The target is a volume per atom of 11.802 Å³ ± 0.007 Å³ for Cu (fcc). The strain along [001] under uniaxial stress is varied and each setting is evaluated with PET-OMat-S in UPET 0.3.1. Calculations are available only at the following settings: -1.5, 0, +1.5 and +3 %.

The first setting, −1.5 %, yields 11.757 Å³. The result so far is too low. Given that stretching a crystal usually gives it more volume, 0 % is chosen next and yields 11.783 Å³.

Taking the last two results as linear gives about +1.1 % for the target. The nearest available setting is +1.5 %, with 11.816 Å³. The search ends without a match. Adjacent settings 0 % and +1.5 % bracket the target of 11.802 Å³, yet both results fall outside the tolerance. The nearest result is 11.816 Å³, from +1.5 %, and a straight line between the two reaches the target near +0.9 %.